Goal: pick, from 15 crystals that contain phosphorus, a crystal with an elastic constant C12 of 75 GPa within 3 GPa. The elastic constant C12 comes from r2SCAN+D3(BJ) runs in VASP, one candidate at a time. Earlier calculations give the volume per atom of each candidate, as listed below.

```
candidate,structure,volume per atom (Å³)
Mg3P2,P-3m1,18.94
PBr3,P6_3,33.36
Al4Sb3P,P-43m,26.64
AlGePS,P3m1,21.78
CdPSe3,R-3,24.68
Ga2AsP,P-4m2,21.21
PI3,P6_3,40.34
Al4As3P,P-43m,21.95
P2O3,Fd-3m,16.45
As3P,R-3m,20.50
Al3GaSb2P2,P-4m2,24.17
BP,zinc blende,11.49
AlGaIn2P4,P3m1,22.67
AlP,zinc blende,20.23
AlSiPS,P3m1,21.13
```

For crystals that contain phosphorus, earlier results link a larger volume per atom to a lower elastic constant C12 in most cases, and the search follows this trend. Starting with AlSiPS, we obtain 33 GPa. The result falls short of the target. We move to a smaller volume per atom and take BP (11.49 Å³), which yields 76 GPa. This crystal fits the target of 75 GPa, and the search stops here.